For Cu2AuI3 (P3m1) I look for the strain along [11-20] under uniaxial stress at which the uniaxial stress comes to 0.334 GPa, within 0.070 GPa, using PET-OMat-S calculations in UPET. The runs I have available cover -2.4, -1.2, +1.2 and +2.4 % and nothing in between.

I begin at -1.2 %, which gives -0.325 GPa. Since the value is too low and more stretching needs more tensile stress, I shift to +1.2 %. The result there is 0.349 GPa.

The result lies within the tolerance of the target, so I am done after two runs. Interpolated between the runs, the setting for exactly 0.334 GPa comes to about +1.15 %.